Finding the strain along [11-20] under uniaxial stress at which Sc4AlN5 (R-3m) reached a chosen minimum direct gap

The task was to find the strain along [11-20] under uniaxial stress that brought the minimum direct gap of Sc4AlN5 (R-3m) to 1.19 eV, within 0.01 eV. Each run was a PBE calculation done in SIESTA 5.4.2. We restricted ourselves to -1.5, -1, -0.5 and 0 %, because no calculations could be carried out at any other setting.

We started at 0 % and got 1.32 eV.

We had started at one end of the range, and the result there was already too high. Because no setting lay further out on that side, the search could only continue in the other direction. The next run used -1 % and returned 1.24 eV.

The last two runs defined a straight line, which met the target at about -1.62 %. We chose -1.5 % as the nearest setting, and it gave 1.19 eV.

That was close enough, and the search ended here.

For reference, every run from the steps above is collected here in the order it was carried out.

```
strain (%)  minimum direct gap (eV)
0                              1.32
-1                             1.24
-1.5                           1.19
```